### Selection from crystals that contain indium by band gap

The task is to find, among 13 crystals that contain indium, a crystal with a band gap of 1.021 eV, within 0.070 eV. Candidates are calculated one at a time with PBEsol in CP2K 2026.2. The crystal structures had been relaxed beforehand with r2SCAN. The mean atomic mass of each candidate is already known and is listed below.

```
candidate,mean atomic mass (u)
HfIn2CdO6 (P-6m2),62
ZrIn2F6 (C2/m),48
ScInB2S6 (R-3),37
ScAl2InN4 (P2/m),34
In3P2N (P3m1),70
InN (rock salt),64
Sc3In2N5 (R3m),43
AlGa2In2P5 (Cm),55
In4NiCu7 (P-3m1),80
Y2ScIn3N6 (C2),54
Al2In3N5 (R3m),47
In2TeS (Fmmm),97
K2In2TeSO2 (Pmm2),62
```

The choice of candidates follows a trend seen in earlier results for crystals that contain indium, where a higher mean atomic mass mostly goes with a smaller band gap.

Candidate 1 is HfIn2CdO6, and the result is 0.000 eV. Too low. Moving to a lower mean atomic mass, the next candidate is Sc3In2N5 (43 u), with a result of 0.997 eV. The search ends here, since this crystal meets the target within the tolerance.